# Locating a given effective hole mass among crystals of three elements

Among 12 crystals of three elements, a crystal with an effective hole mass of 2.431 mₑ, to within 0.100 mₑ, was sought. Candidates were calculated one after another with rSCAN, using VASP 6.6.1. The calculations used structures that had previously been relaxed with PBE.

Earlier calculations had already provided the band gap for each candidate, as shown below.

```
candidate         band gap (eV)
Sc2Se2S (P-6m2)             0.4
HfSnO4 (P2/c)               3.8
ScGaN2 (P3m1)               2.5
Al4Sb3As (P3m1)             0.6
GaInN2 (P3m1)               0.5
HfTiO4 (I-4m2)              2.5
Sc4AlN5 (I4/mmm)            0.4
NaS2N (Imm2)                0.6
Y2Se2S (P-6m2)              1.2
In2SiO5 (Pnma)              2.6
Sn2Bi2O7 (Fd-3m)            3.1
Al5Sb4P (R3m)               0.5
```

Earlier work on crystals of three elements had shown a general tendency for a larger band gap to accompany a larger effective hole mass, and the search followed this tendency.

For GaInN2, the first candidate, the calculated effective hole mass was 0.203 mₑ.

The value lay below the target, so the search moved to a larger band gap. For ScGaN2, with 2.5 eV, the calculation gave 2.485 mₑ.

With this result the search was complete, as the crystal met the target.